# Finding the biaxial strain in the (001) plane that gives GaAlP2 (P-4m2) a chosen strain normal to the plane

Calculations with r2SCAN in VASP are used to answer one question: at which biaxial strain in the (001) plane does GaAlP2 (P-4m2) reach a strain normal to the plane of 0.7 %, within 0.2 %? The available settings are limited to -2, -1, +1 and +2 %. Other settings cannot be computed.

A first calculation at +1 % gives −0.9 %.

Here the result is too low. Since a crystal that is stretched in a plane usually gets thinner across it, we can tell where to look rather than guess. The next run uses −1 %, and it yields 0.8 %.

This meets the target of 0.7 % within the tolerance. The search took two runs.

Between the runs, an interpolation places exactly 0.7 % at about −0.88 %.